This report follows a search among 9 crystals of space group Pm-3m that contain oxygen. The target is a maximum zone-centre phonon frequency without LO shift of 183.5 cm⁻¹ within 7.0 cm⁻¹, and we calculate each candidate with MACE-MPA-0 in MACE.

The table shows the bulk modulus of every candidate, taken from earlier calculations.

| candidate | bulk modulus (GPa) |
|---|---|
| Sc3GaO | 105 |
| Sr3ZnO | 31 |
| Eu3CdO4 | 96 |
| Hf3NbO8 | 264 |
| Y3MgO | 73 |
| Sc3AlO | 91 |
| Ca3SiO | 56 |
| Sc4O | 74 |
| Sc3InO | 93 |

The choice follows a trend from earlier results for crystals of space group Pm-3m that contain oxygen: where the bulk modulus is higher, the maximum zone-centre phonon frequency without LO shift is mostly higher.

We start with Sc4O, which gives 302.2 cm⁻¹.

The last value lies above the target, so the next candidate needs a lower bulk modulus. We choose Ca3SiO (56 GPa), which gives 335.7 cm⁻¹.

The result for Ca3SiO moves away from the target, against the rule of thumb, so bulk modulus does not decide everything. We continue the search. To bring the value down, we take Sr3ZnO, a crystal with a lower bulk modulus of 31 GPa. The result is 188.3 cm⁻¹.

With this result the crystal matches 183.5 cm⁻¹, and the search stops after three runs.